The question addressed here is what strain along [100] under uniaxial stress gives Ba2ZrTaO6 (P4/mmm) a transverse strain of 0.3 %, to within 0.1 %. Each step is a calculation with MACE-MPA-0, carried out in MACE. The available settings are limited to -2, -1, +1 and +2 %.

A first calculation at +2 % returns -0.5 %. The current value is too low, and a crystal that is stretched in one direction usually shrinks across it. The search therefore continued with +1 %, which produced -0.2 %. A straight line through the last two runs reaches the target at about -0.7 %. The nearest available setting is -1 %, which gives 0.2 %. That lies close enough to 0.3 %, and the search stops after three runs.